The target is a mean nearest-neighbour distance of 3.061 Å for Ca4BiAs (I4mm), within 0.002 Å. We calculate with PET-OMAD-S in UPET 0.3.1 to locate the pressure that gives it. Runs are available at 0, 0.5, 1, 1.5 and 2 GPa and at no other setting.

We start at 0 GPa and obtain 3.072 Å. The value so far is too high. Since pressure usually brings the atoms closer together, the search moves to 1 GPa, which gives 3.050 Å. A straight line through the last two runs reaches the target at about 0.50 GPa. The nearest available setting, 0.5 GPa, gives 3.061 Å. The result lies within the tolerance, which ends the search after three runs.